The aim is to find the number of layers that brings the ionisation energy of WO2 (P6_3/mmc) to 6.490 eV, within 0.010 eV. Each run is a rev-vdW-DF2 calculation in VASP 6.6.1. For reference, the available settings are 1, 2, 3 and 4 layers, and no others.

We begin at 1 layer, which gives 6.689 eV. A value above the target at the outermost setting leaves settings on one side only. The next, 3 layers, yields 6.424 eV.

With the target bracketed by 1 layer and 3 layers, the next setting is 2 layers. It yields 6.493 eV. With this, the target of 6.490 eV is reached within the tolerance, and no further runs are needed.